Question: at which thickness of a film with (11-20) faces does the mean nearest-neighbour distance of Zn2Hg2TeSe2S (R3m) reach 2.480 Å, within 0.001 Å? We answer this with PBE calculations in the unnamed plane-wave code. Runs can be done at 4.3, 6.4, 8.6 and 10.7 Å and nowhere else. Any answer has to come from one of these settings.

We start at 6.4 Å. The result is 2.477 Å.
Too low so far. We do not yet know which way to move, so we test 8.6 Å. This gives 2.480 Å.
That is within the tolerance of the target. The search ends here.